**The strain along [110] under uniaxial stress needed for a set density of YN (rock salt)**

At which strain along [110] under uniaxial stress does the density of YN (rock salt) reach 5.805 g/cm³, within 0.008 g/cm³? Answered by MACE-MPA-0 calculations in MACE. Settings other than -4.5, -3, -1.5 and 0 % cannot be run.

The first setting, -4.5 %, gives 5.920 g/cm³. So far the value is too high. It is known that stretching a crystal usually lowers its density, so the next run uses -1.5 % and gives 5.809 g/cm³. The target of 5.805 g/cm³ is met within tolerance, so the search stops here.